We want the density of AlGaIn2As4 (P-42m) to come to 4.99 g/cm³, give or take 0.04 g/cm³, and we look for the share of As replaced by P that does this. Each run is a PBEsol calculation in VASP 6.6.1. We can only run the calculation at the following settings: 0, 25, 50, 75 and 100 %.

The first run, at 50 %, gives 4.66 g/cm³. Too low. With only one point we do not yet know which way to move, so we run at 100 % and get 4.12 g/cm³. The linear estimate from the two latest results is about 19 %. The closest setting to that is 25 %, which gives 4.90 g/cm³. Right direction, not yet far enough. Going on to 0 % gives 5.12 g/cm³. No available setting meets the target. The neighbouring settings 0 % and 25 % bracket 4.99 g/cm³, yet neither result is within the tolerance. We keep 25 % as the closest, with 4.90 g/cm³, and note that a straight line between the two results crosses 4.99 g/cm³ at about 15 %.

Here are the runs from this section once more, in the order in which they were done.

| share replaced (%) | density (g/cm³) |
|---|---|
| 50 | 4.66 |
| 100 | 4.12 |
| 25 | 4.90 |
| 0 | 5.12 |